The aim is to find the share of B replaced by Ga that gives BP (zinc blende) a Debye temperature of 632.9 K, within 30.0 K. This is worked out with a series of calculations using PBEsol in VASP 6.6.1. Runs are possible at 0, 25, 50, 75 and 100 %, and at no other settings.

We start at 100 % and get 435.6 K. The opening run sat at one end of the range of settings, and its value was too low. With only one direction left to explore, we move to 75 %, which produces 507.1 K. The last two runs, joined by a straight line, reach the target at roughly 31 %. So the next run is at 25 %, the nearest setting available, giving 783.9 K. Drawing a straight line through the last two results puts the target near 52 %. We take 50 %, the closest setting on offer, and get 619.1 K. That is close enough, and the search ends.

The following table gathers the runs from start to finish, in the order they were made.

```
share replaced (%),elastic Debye temperature (K)
100,435.6
75,507.1
25,783.9
50,619.1
```